Searching films with (111) faces that contain platinum for a given surface energy

Which of these 9 films with (111) faces that contain platinum has a surface energy of 1.74 J/m²? We accept anything within 0.05 J/m² and check candidates one by one with PBE calculations in VASP 6.6.1.

Each candidate's mean nearest-neighbour distance is already known from earlier calculations, and the table collects them:

<table>
<tr><th>candidate</th><th>crystal structure</th><th>film</th><th>mean nearest-neighbour distance (Å)</th></tr>
<tr><td>PdPt3(111)</td><td>Cu3Au type</td><td>4.6 Å</td><td>2.77</td></tr>
<tr><td>PtSn2(111)</td><td>fluorite</td><td>11.3 Å</td><td>2.79</td></tr>
<tr><td>MnPt3(111)</td><td>Cu3Au type</td><td>6.8 Å</td><td>2.75</td></tr>
<tr><td>K2PtBr6(111)</td><td>Fm-3m</td><td>6.1 Å</td><td>2.71</td></tr>
<tr><td>AuPt3(111)</td><td>Cu3Au type</td><td>11.6 Å</td><td>2.81</td></tr>
<tr><td>Cu3Pt(111)</td><td>Cu3Au type</td><td>8.6 Å</td><td>2.60</td></tr>
<tr><td>Fe3Pt(111)</td><td>Cu3Au type</td><td>4.3 Å</td><td>2.60</td></tr>
<tr><td>Ni3Pt(111)</td><td>Cu3Au type</td><td>6.3 Å</td><td>2.54</td></tr>
<tr><td>ScPt3(111)</td><td>Cu3Au type</td><td>4.6 Å</td><td>2.76</td></tr>
</table>

We can use a trend from earlier results: among films with (111) faces that contain platinum, when the mean nearest-neighbour distance goes up, the surface energy mostly goes down. So when the surface energy should be lower, we pick a candidate whose mean nearest-neighbour distance is larger. First up is MnPt3(111), with a surface energy of 1.66 J/m². With the value below the target, K2PtBr6(111) is tried next for its smaller mean nearest-neighbour distance of 2.71 Å. The result is 0.05 J/m². With K2PtBr6(111) we actually got further from the target, which the rule of thumb didn't predict. Clearly the mean nearest-neighbour distance doesn't decide everything. As the result falls short of the target, Ni3Pt(111), with a smaller mean nearest-neighbour distance of 2.54 Å, is calculated next and gives 1.76 J/m². This result is close enough to 1.74 J/m², which makes it the crystal we were after.